Among 14 crystals that contain niobium, we seek one with a transverse speed of sound of 2.17 km/s within 0.08 km/s. The calculations use SevenNet-0 as implemented in SevenNet 0.13.0, one candidate at a time.

Known values of the mean nearest-neighbour distance, from earlier calculations, are listed for each candidate in the table.

```
candidate	structure	mean nearest-neighbour distance (Å)
NbPt2Mo5	P-4m2	2.5729
TaNbW2	Pmmm	2.8085
CaNb2O6	Fm-3m	2.0882
Nb2VNi	Ama2	2.5236
LiTaNbAgO6	R3	1.9969
Ta2NbN3	P-6	2.0932
Zr2NbCN2	P-3m1	2.2850
TiTaNbAl9	Fmm2	2.7011
HfTi2Nb2N5	R3m	2.1739
NbN	wurtzite	1.9711
ZrNbSi4	P2/c	2.6128
Ta2Nb3C2N3	Amm2	2.2496
TiNbRhMo	F-43m	2.7447
NbRh6Mo	P-6m2	2.7233
```

The choice of candidates follows a trend in earlier results for crystals that contain niobium. There, a larger mean nearest-neighbour distance mostly comes with a lower transverse speed of sound.

CaNb2O6 is calculated first. The result is 4.67 km/s. This exceeds the target. The next candidate has a larger mean nearest-neighbour distance. We choose TiNbRhMo, with 2.7447 Å, which yields 1.78 km/s. A straight line through the last two results puts the target at a mean nearest-neighbour distance of about 2.6561 Å. Among the remaining candidates, ZrNbSi4 comes nearest, at 2.6128 Å. It gives 3.13 km/s. We draw a straight line through the last two results. It places the target near a mean nearest-neighbour distance of 2.7066 Å. The nearest remaining candidate, TiTaNbAl9 at 2.7011 Å, gives 2.31 km/s. Fitting a straight line to the last two results gives a mean nearest-neighbour distance of about 2.7162 Å. Of the candidates left, NbRh6Mo lies closest with 2.7233 Å. The calculation returns 2.22 km/s. NbRh6Mo meets the target with 2.22 km/s. The search took five runs.